We want to find the biaxial strain in the (010) plane at which Hf2Ti2VSi3 (Pm) has an in-plane stress of -2.92 GPa, allowing 0.30 GPa either way. Each run is a calculation with PBE in the unnamed code. Runs are available at -1.5, -0.75, +0.75 and +1.5 % and at no other settings.

We start at -0.75 % and get -1.48 GPa. Our current value is too high. Because more stretching needs more tensile stress, the next run uses -1.5 %, and the result is -3.01 GPa. That is within the tolerance, and no further runs are needed. For the exact value of -2.92 GPa, interpolation between the runs suggests about -1.456 %.